The target is a band gap of 0.68 eV for Ca4Bi2O (I4/mmm), to within 0.01 eV. The setting varied is strain along [001] under uniaxial stress, and each run uses PBE+D3(BJ) in CP2K. The data cover the settings -3, -1.5, 0, +1.5 and +3 % and no others.

A first calculation at −3 % returns 0.57 eV. Too low a value at the very first setting, which lies at one end of the range, leaves settings on one side only. Of these, −1.5 % is tried next and gives 0.68 eV. With that, the result lies within the tolerance, and the search stops after two runs.